For Pd (fcc), the biaxial strain in the plane normal to [111] is sought at which the volume per atom comes to 14.97 Å³, within 0.02 Å³. Each run is a calculation with PBEsol in the unnamed plane-wave code. The set of settings at which calculations were possible is limited to 0, +1.67, +2.08 and +2.5 %.

Calculated at 0 %, the value is 14.58 Å³. The search has so far produced a value that is too low. As stretching a crystal usually gives it more volume, the next run is made at +2.08 %, which returns 14.91 Å³. The last two results, joined by a straight line, indicate a setting of about +2.46 %. The next run uses the closest available value, +2.5 %, and gives 14.98 Å³. The result is therefore within the tolerance, and the search concludes.